### Which of the crystals of space group R3m that contain nitrogen comes closest to a target elastic constant C44?

Among 16 crystals of space group R3m that contain nitrogen, one with an elastic constant C44 of 48.0 GPa, within 3.0 GPa, is to be found. Candidates are calculated one by one with PBEsol in the unnamed plane-wave code.

From earlier calculations we already know the formation energy of every candidate. These values are collected in the following table.

\begin{tabular}{lr}
\hline
candidate & formation energy (eV/atom) \\
\hline
ZnSiN2 & -0.5968 \\
AlGa3InN5 & -0.5779 \\
Al5AsP3N & -0.5055 \\
Al2GaIn2N5 & -0.5939 \\
AlIn4N5 & -0.2100 \\
Sc3GaInN5 & -1.1978 \\
TiNbN2 & -1.2056 \\
Sc3AlInN5 & -1.4020 \\
InBSbN & 0.0897 \\
Ga2In5N7 & -0.0973 \\
ZrHf2N4 & -1.6706 \\
Ga5AsP3N & -0.2570 \\
TiAlCN & -0.8997 \\
Sc2GaIn2N5 & -0.7580 \\
InBPN & -0.2119 \\
TaMoN & -0.6038 \\
\hline
\end{tabular}

We can be guided by a trend seen before in crystals of space group R3m that contain nitrogen: those with a higher formation energy mostly have a lower elastic constant C44.

We start with TiNbN2. The calculation gives 68.5 GPa.

This is too high, so we turn to a crystal with a higher formation energy: TiAlCN, with -0.8997 eV/atom. It gives 134.4 GPa.

The value for TiAlCN is further from the target than before. This shows that the formation energy alone does not fix the result, and the search continues. Since the value is too high, we look for a higher formation energy. InBSbN, at 0.0897 eV/atom, gives 32.1 GPa.

The linear estimate from the last two results is a formation energy of about -0.0641 eV/atom. We take Ga2In5N7, whose formation energy of -0.0973 eV/atom is nearest, and obtain 49.8 GPa.

That matches the target of 48.0 GPa, and the search is complete.